# A target work function among films with (100) faces that contain silicon

We searched 12 films with (100) faces that contain silicon for one with a work function of 4.488 eV, within 0.030 eV, computing the work function of each candidate in turn with PBEsol in the unnamed code. For each candidate the mean nearest-neighbour distance is already known from earlier calculations:

| candidate | crystal structure | film | mean nearest-neighbour distance (Å) |
|---|---|---|---|
| PtSi(100) | Pnma | 13.9 Å | 2.394 |
| HfTiMo2Si4(100) | C2/m | 12.5 Å | 2.466 |
| VReSi4(100) | C2/m | 15.3 Å | 2.511 |
| ZrTiSi2Ge2(100) | C2 | 4.4 Å | 2.530 |
| TiIrSi2(100) | – | 8 Å, Ir at the surface | 2.429 |
| HfTiSi3Ge(100) | C2 | 8.6 Å | 2.560 |
| ThOs2Si2(100) | I4/mmm | 4.2 Å | 2.477 |
| CoIrSiGe(100) | P2_1 | 18.4 Å | 2.334 |
| BaPt4Si4(100) | I4/m | 16.9 Å | 2.476 |
| HfNi2Si2(100) | I4/mmm | 5.6 Å | 2.322 |
| ThFe2Si2(100) | I4/mmm | 4.0 Å | 2.372 |
| ZrTiSi2(100) | P2_1/m | 10.3 Å | 2.547 |

Earlier results for films with (100) faces that contain silicon show that those with a larger mean nearest-neighbour distance mostly have a smaller work function, which guides the choice among these candidates.

For ThOs2Si2(100), the first candidate, the work function is 4.617 eV. Too high, so a larger mean nearest-neighbour distance was needed next. VReSi4(100), with a mean nearest-neighbour distance of 2.511 Å, yields 4.492 eV. The target, 4.488 eV, is thus matched within the tolerance, and the search ends with this crystal after two runs.